Unnamed-code calculations with r2SCAN guide the search. The target is a volume per atom of 27.8 Å³ for ZnCd2TeSe2 (Cm), within 0.1 Å³. We vary the share of Se replaced by S. The runs exist for 0, 37.5, 62.5, 87.5 and 100 %, and for no other settings.

We begin with 62.5 %. This gives 27.2 Å³. Too low. To find the direction we need a second point. At 37.5 % the result is 27.8 Å³. The result is within the tolerance, so no further run is needed.